Runs with LDA in CP2K determine at which biaxial strain in the (110) plane the maximum zone-centre phonon frequency without LO shift of AlP (zinc blende) equals 440.0 cm⁻¹, within 1.0 cm⁻¹. Our setup supports runs at -1.6, -0.8, 0, +0.8 and +1.6 % only.

At 0 %, the first calculation yields 444.4 cm⁻¹. This is too high, and one run does not show which way to move, so the second run goes to +0.8 %. It gives 440.1 cm⁻¹. The result matches the target of 440.0 cm⁻¹ within the tolerance, and the search stops after two runs.